This search covers 12 films with (110) faces that contain iodine. The target electron affinity is 1.532 eV, within 0.090 eV. Candidates are calculated one after the other with PBEsol in Quantum ESPRESSO. For each candidate, earlier calculations provide the band gap. These values are listed below.

```
candidate         crystal structure                     film  band gap (eV)
Sn2IF3(110)                    Cmcm                   12.2 Å           2.64
Rb3I2Br(110)                 P4/mmm                   12.1 Å           3.35
NaI(110)                  rock salt                   11.3 Å           3.17
Na3Li3I2Cl4(110)               P2/m                    6.9 Å           4.06
Rb2ICl(110)                  P4/mmm                   11.7 Å           3.59
TlI(110)                          –  15 Å, Tl at the surface           1.47
In2Tl3I5(110)                     –  15 Å, In at the surface           0.92
CsI(110)                  CsCl type                    6.4 Å           3.54
Cu5I2Cl3(110)                     –    9 Å, I at the surface           0.81
Cs5I2Cl3(110)                     –   14 Å, I at the surface           3.32
Rb2Tl3I5(110)                     –  15 Å, Rb at the surface           1.77
K2Tl3I5(110)                      –   15 Å, K at the surface           1.77
```

Earlier data on films with (110) faces that contain iodine: band gap and electron affinity mostly move in opposite directions. So a larger band gap points to a smaller electron affinity. This guides the selection. Rb3I2Br(110) is calculated first. The electron affinity is 1.749 eV. Too high. So the next candidate has a larger band gap. This is CsI(110), at 3.54 eV. Result: 1.508 eV. This is the crystal we were looking for. No further candidate is needed.